# Screening crystals of space group Cm for a target band gap

Which of 15 crystals of space group Cm has a band gap of 0.89 eV, within 0.20 eV? We calculate the band gap one candidate at a time with PBEsol in GPAW 26.7.0. All structures had been relaxed with LDA before these calculations.

We list the known mean atomic mass for each candidate here.

| candidate | mean atomic mass (u) |
|---|---|
| Y2HfSiO7 | 45.1 |
| GaInCd3GeO8 | 51.6 |
| TiZnWO6 | 43.7 |
| Be2TeSe | 56.1 |
| TiZnTeO6 | 37.4 |
| AlGaInAs3 | 72.7 |
| GaAlAs2 | 61.6 |
| Al3GaSbAs3 | 62.1 |
| GaInCd3SnO8 | 54.9 |
| Ge2Sb2Se5 | 87.1 |
| Ge4SN4O | 39.5 |
| Cs2Ge2Br3Cl3 | 75.7 |
| Y4ZrHfSi2O14 | 41.2 |
| YAlGaN3 | 37.9 |
| Cr3Ag3Te3SeS2 | 83.8 |

For crystals of space group Cm, earlier results suggest that the band gap is mostly smaller where the mean atomic mass is higher, and the search follows this trend.

1. Starting with Be2TeSe, we obtain a band gap of 3.39 eV.
2. The result is above the target. Next is Cr3Ag3Te3SeS2, with a higher mean atomic mass of 83.8 u, giving 0.00 eV.
3. By a linear estimate the target lies at a mean atomic mass of about 76.5 u. Cs2Ge2Br3Cl3 (75.7 u) is the nearest candidate left and gives 0.26 eV.
4. The result is below the target. Next is AlGaInAs3, with a lower mean atomic mass of 72.7 u, giving 0.70 eV.

The search ends here, since this crystal is the one that matches 0.89 eV.